**A target electron affinity among films with (10-10) faces**

The aim was to find, among 12 films with (10-10) faces, one whose electron affinity is 3.83 eV to within 0.10 eV, calculating candidates one after another with PBEsol in ABINIT.

From earlier calculations, the candidates have the following values of band gap.

<table>
<tr><th>candidate</th><th>crystal structure</th><th>film</th><th>band gap (eV)</th></tr>
<tr><td>TiSiC2(10-10)</td><td>P6_3mc</td><td>14.0 Å</td><td>0.5</td></tr>
<tr><td>Sr2MgH5I(10-10)</td><td>–</td><td>9 Å, I at the surface</td><td>1.8</td></tr>
<tr><td>BP(10-10)</td><td>wurtzite</td><td>11.0 Å</td><td>0.4</td></tr>
<tr><td>Li3N(10-10)</td><td>P6/mmm</td><td>9.4 Å</td><td>0.9</td></tr>
<tr><td>Sr2MgH6(10-10)</td><td>–</td><td>9 Å, H at the surface</td><td>1.5</td></tr>
<tr><td>ScAl5SeC3S2(10-10)</td><td>–</td><td>10 Å, Sc at the surface</td><td>1.5</td></tr>
<tr><td>LiBr(10-10)</td><td>wurtzite</td><td>14.3 Å</td><td>4.9</td></tr>
<tr><td>AlSb(10-10)</td><td>wurtzite</td><td>11.3 Å</td><td>1.0</td></tr>
<tr><td>Li3P(10-10)</td><td>P6_3/mmc</td><td>7.3 Å</td><td>0.5</td></tr>
<tr><td>Al5GaSeC3S2(10-10)</td><td>–</td><td>10 Å, Ga at the surface</td><td>1.4</td></tr>
<tr><td>Si(10-10)</td><td>P6_3/mmc</td><td>10.0 Å, H-capped</td><td>0.7</td></tr>
<tr><td>LiAuF6(10-10)</td><td>R-3</td><td>5.8 Å</td><td>0.7</td></tr>
</table>

Among films with (10-10) faces, a larger band gap has mostly gone with a smaller electron affinity in earlier results, and this guides which candidate to try. For Al5GaSeC3S2(10-10), the first candidate, the electron affinity is 3.62 eV. As this falls short of the target, we moved to AlSb(10-10), a crystal with a smaller band gap (1.0 eV), which gives 3.91 eV. With this the target of 3.83 eV is met within the tolerance, and this crystal is the answer.